## Determination of the pressure at which CuSn (NiAs type) attains a specified lattice parameter a

Which pressure gives CuSn (NiAs type) a lattice parameter a of 4.0936 Å, to a tolerance of 0.0070 Å? Runs with PBE in GPAW settle the question. Only the settings 0, 3, 6 and 9 GPa may be used for the runs.

At 0 GPa, the starting point, the result is 4.1922 Å. Given that pressure usually shortens the lattice parameters, a value that is too high points towards 3 GPa. The run at that setting gives 4.1412 Å. Linear estimation from the last two runs suggests 5.8 GPa. Taking the nearest available setting, 6 GPa, one obtains 4.0983 Å. This falls within the tolerance of the target, so the search ends.